**Mean nearest-neighbour distance of SrCa2Ti3O9 (Amm2) as a function of strain along [100] under uniaxial stress**

Calculations with PET-MAD-S 1.6, carried out in UPET 0.3.1, are used to find the strain along [100] under uniaxial stress that brings the mean nearest-neighbour distance of SrCa2Ti3O9 (Amm2) to 1.962 Å, within 0.002 Å. Calculations are available only at the following settings: -4.5, -3, -1.5 and 0 %.

The first run, at 0 %, gives 1.997 Å. So far the result is too high, and stretching a crystal usually moves its atoms apart. The search therefore moves to -1.5 %, which gives 1.986 Å. On a straight line through the previous two results the target falls at about -4.8 %. Running at -4.5 %, the nearest setting, gives 1.961 Å. The search is complete after three runs, since the result lies within the tolerance.